# Looking through crystals that contain silver for a given formation energy

The goal is a formation energy of -2.52 eV/atom, within 0.05 eV/atom, found among 12 crystals that contain silver. The formation energy of each candidate is calculated in turn with MACE-MPA-0 in MACE 0.3.16.

Earlier calculations give the mean nearest-neighbour distance for each candidate:

| candidate | mean nearest-neighbour distance (Å) |
|---|---|
| CoCu2Ag (P6/mmm) | 2.5399 |
| AgTe (zinc blende) | 2.7629 |
| Ag2Pd7Sn3 (P3m1) | 2.7612 |
| TiAlCoAg (P4mm) | 2.5680 |
| AgSnPb (Fmmm) | 3.0445 |
| SrCdAg4O4 (C2) | 2.1414 |
| CoAgAu2Sn4 (P2/m) | 2.6781 |
| Zn2Ag (P6_3/mmc) | 2.6534 |
| Li3Ag3AsP (P3m1) | 2.6166 |
| LiTa2AgO6 (R3) | 2.0111 |
| AgSbO3 (R-3) | 2.0973 |
| CuAgSn (I4/mmm) | 2.7371 |

In earlier results for crystals that contain silver, the formation energy was mostly higher where the mean nearest-neighbour distance was larger. This helps decide which candidate to try. The first candidate is Zn2Ag. Its formation energy comes out at -0.03 eV/atom. The result is too high. We move to LiTa2AgO6, whose mean nearest-neighbour distance is smaller at 2.0111 Å, and get -2.50 eV/atom. This crystal meets the target, and we stop.